Target: an electron affinity of 3.767 eV for GeS (Pnma), within 0.010 eV. The number of layers is varied, and each run is calculated with rev-vdW-DF2 in VASP. Results can be obtained for 1, 2, 3 and 5 layers, but not for intermediate or other settings.

At 2 layers, the first run yields 3.683 eV. Since the value is too low and one point gives no direction, 1 layer is tried next, giving 3.537 eV.

The result moved away from the target, so the next run is at 3 layers, on the other side, giving 3.761 eV. With the target of 3.767 eV met within tolerance, no further run is needed. The search took three runs.